# Finding a crystal with a wanted work function among films that contain oxygen

Which of 14 films that contain oxygen has a work function of 5.536 eV, within 0.100 eV? We compute the work function one candidate at a time with r2SCAN in the unnamed plane-wave code. The table lists the mean nearest-neighbour distance of each candidate, taken from earlier calculations.

\begin{tabular}{lrrr}
\hline
candidate & crystal structure & film & mean nearest-neighbour distance (Å) \\
\hline
Sr2CrO4(001) & I4/mmm & 6.3 Å & 2.1136 \\
CoPdO2(10-10) & R-3m & 4.1 Å & 1.8479 \\
LaTiO3(100) & Pnma & 8.4 Å & 2.0319 \\
LiOsO3(11-20) & R-3c & 5.1 Å & 1.8619 \\
TiAlBi2O6(11-20) & R-3 & 8.3 Å & 1.9445 \\
Sr2Ca2BiSbO(100) & I4mm & 11.9 Å & 2.7441 \\
MgZnO2(100) & Cmmm & 7.8 Å & 1.8930 \\
TiRuO4(010) & Cmmm & 13.2 Å & 1.9092 \\
TiWO4(010) & Cmmm & 13.7 Å & 1.9419 \\
InMoO4(010) & Cmmm & 6.8 Å & 1.9878 \\
SrZrO2(11-20) & R3m & 3.6 Å & 2.1850 \\
Ba6NO3F2(010) & C2/m & 11.7 Å & 2.6054 \\
TiNbO4(100) & I-4m2 & 7.8 Å & 1.8822 \\
V4SeO7(110) & – & 13 Å, Se at the surface & 1.9161 \\
\hline
\end{tabular}

Following earlier results for films that contain oxygen, in which a larger mean nearest-neighbour distance mostly came with a smaller work function, the choice is made accordingly.

For CoPdO2(10-10), the first candidate, the result is 5.817 eV.

Above the target, hence TiRuO4(010) next, whose mean nearest-neighbour distance of 1.9092 Å is larger. Result: 5.994 eV.

The result for TiRuO4(010) went against the expected trend, so factors besides the mean nearest-neighbour distance matter. The search goes on. Since the value is too high, we pick InMoO4(010) with its larger mean nearest-neighbour distance (1.9878 Å) and obtain 5.126 eV.

A linear estimate from the last two results points to a mean nearest-neighbour distance near 1.9507 Å, so we take TiAlBi2O6(11-20) (1.9445 Å), the nearest remaining, and get 4.184 eV.

With TiAlBi2O6(11-20), the value went the wrong way, which shows that the mean nearest-neighbour distance is not the only factor. We go on. Since the value is too low, we pick V4SeO7(110) with its smaller mean nearest-neighbour distance (1.9161 Å) and obtain 5.564 eV.

The search ends with V4SeO7(110): 5.564 eV, after five runs.